**Density of KLaHfTiO6 (F-43m) as a function of pressure**

We search for the pressure that brings the density of KLaHfTiO6 (F-43m) to 6.732 g/cm³ within 0.010 g/cm³, using r2SCAN in VASP. The available runs cover 0, 2, 4, 6 and 8 GPa and no settings in between.

Starting at 0 GPa, the result is 6.498 g/cm³. The current result is too low, and pressure raises the density. The search therefore tries 4 GPa next and obtains 6.630 g/cm³.

A straight line through the last two runs reaches the target at about 7.1 GPa. The nearest available setting is 8 GPa, which gives 6.754 g/cm³. The runs at 4 GPa and 8 GPa enclose the target. A run at 6 GPa, between the two, yields 6.693 g/cm³. The available settings do not include one that hits the target. Settings 6 GPa and 8 GPa are adjacent and their results enclose 6.732 g/cm³, but both miss the tolerance. Setting 8 GPa gives the closer value, 6.754 g/cm³. A straight line through the two results crosses the target at about 7.3 GPa.